Reaching a wanted mean nearest-neighbour distance in MgAlInO4 (Imma) by adjusting the strain along [001] under uniaxial stress

Using PBEsol in VASP, we search for the strain along [001] under uniaxial stress at which the mean nearest-neighbour distance of MgAlInO4 (Imma) equals 1.974 Å to within 0.001 Å. The only settings at which we can run the calculation are -2, -1, 0, +1 and +2 %.

Starting at 0 %, we obtain 1.977 Å. To correct a value that is too high, we use the fact that stretching a crystal usually moves its atoms apart. It points to -1 % as the next setting, for which we find 1.974 Å. The result therefore lies close enough to the target of 1.974 Å, and we stop after two runs.